### Which of the crystals that contain palladium reaches the wanted shear modulus

This search goes through 9 crystals that contain palladium to find a shear modulus of 24.4 GPa, within 3.0 GPa. One candidate is calculated at a time, using MACE-MPA-0 in MACE.

For each candidate, the formation energy is already known from previous calculations. The table lists these values.

```
candidate,formation energy (eV/atom)
Cu6PdRhN2 (P4/mmm),0.2097
PdPtTe2 (P-3m1),-0.3244
Th2Pd (I4/mcm),-0.5122
Pd2RhIr (C2/m),0.1026
Ni3PdSi4 (R3),-0.4132
MnFePdPt (Pmmm),-0.2135
CoPdGe2 (Pmm2),-0.1722
NiCu2Pd3Sn2 (Pmmm),-0.2753
MnNi6Pd (P4/mmm),-0.0296
```

The search relies on a trend seen in earlier results for crystals that contain palladium. Those with a higher formation energy mostly have a higher shear modulus. The first candidate is MnFePdPt. Its shear modulus comes out as 71.7 GPa. That is too high, so the next candidate has a lower formation energy: Ni3PdSi4, with -0.4132 eV/atom. It gives 51.4 GPa. The value lies above the target, so the next candidate needs a lower formation energy. Th2Pd, with -0.5122 eV/atom, gives 25.8 GPa. This crystal meets the target, which ends the search after three runs.